The aim is to identify, among 9 crystals that contain barium, one with a degree of spin polarisation near the Fermi level of 63.9 % within 4.0 %, and to this end the candidates are calculated one at a time with LDA in Quantum ESPRESSO. The crystal structures used in these calculations had previously been relaxed with r2SCAN. Each candidate's mean atomic mass is available beforehand and is given in the following table.

| candidate | mean atomic mass (u) |
|---|---|
| Ba2TaRuO6 (P4/mmm) | 65.27 |
| BaCrO3 (cubic perovskite) | 47.46 |
| Ba2NbRuO6 (P4/mmm) | 56.46 |
| BaSrHfVO6 (F-43m) | 55.04 |
| Ba2HfRuO6 (P4/mmm) | 65.02 |
| Ba2NbFeO6 (P4/mmm) | 51.94 |
| BaSrZrVO6 (F-43m) | 46.31 |
| BaSc2FeO6 (R-3) | 37.91 |
| Ba2CoWO6 (Fm-3m) | 61.34 |

The choice of candidates is guided by earlier results for crystals that contain barium, in which the degree of spin polarisation near the Fermi level is mostly lower where the mean atomic mass is higher.

The first candidate is Ba2NbRuO6, and its degree of spin polarisation near the Fermi level is calculated to be 4.6 %. The result is too low, so a candidate with a lower mean atomic mass is needed, and BaSrZrVO6, at 46.31 u, gives 66.5 %. With this result, the crystal in question is identified as the one that was sought, after two runs in total.